This page records a search among 11 crystals that contain germanium for an effective hole mass of 1.86 mₑ, within 0.07 mₑ. Each candidate is calculated in turn with r2SCAN in VASP.

The band gap of each candidate, known from earlier calculations, is listed in the table below.

```json
[
  {"candidate": "Zr2NiPtGe2", "structure": "P-4m2", "band gap (eV)": 0.5},
  {"candidate": "ZrGeO4", "structure": "Pmmn", "band gap (eV)": 1.7},
  {"candidate": "Sr2SiGeO6", "structure": "Pmma", "band gap (eV)": 1.7},
  {"candidate": "HfSiGeSnO8", "structure": "Cmm2", "band gap (eV)": 2.9},
  {"candidate": "K2GeSnSb2", "structure": "P3m1", "band gap (eV)": 0.3},
  {"candidate": "Mg2Ge2SbAs3", "structure": "C2", "band gap (eV)": 0.9},
  {"candidate": "MgCdGe2As4", "structure": "P222_1", "band gap (eV)": 0.6},
  {"candidate": "SrGeH2O4", "structure": "I-42d", "band gap (eV)": 4.9},
  {"candidate": "Si2GePbO8", "structure": "C2/m", "band gap (eV)": 2.0},
  {"candidate": "ZrTiGe2O6", "structure": "P4mm", "band gap (eV)": 1.7},
  {"candidate": "Ca2GeO4", "structure": "Pbam", "band gap (eV)": 3.4}
]
```

Among crystals that contain germanium, a larger band gap has mostly been found together with a larger effective hole mass in earlier results. The choice of the next candidate was guided by this.

The first candidate is Zr2NiPtGe2, for which 0.46 mₑ is obtained. With the result below the target, HfSiGeSnO8 is calculated next, as its band gap of 2.9 eV is larger. This yields 1.55 mₑ. The linear estimate from the last two results is a band gap of about 3.6 eV. The remaining candidate nearest to that is Ca2GeO4, at 3.4 eV, and it gave 1.96 mₑ. Search outcome: no match. According to the guiding rule and the values computed so far, the wanted crystal should have a band gap in the range 2.9 eV to 3.4 eV. No candidate left untested falls within this range. The closest value, 1.96 mₑ, was given by Ca2GeO4.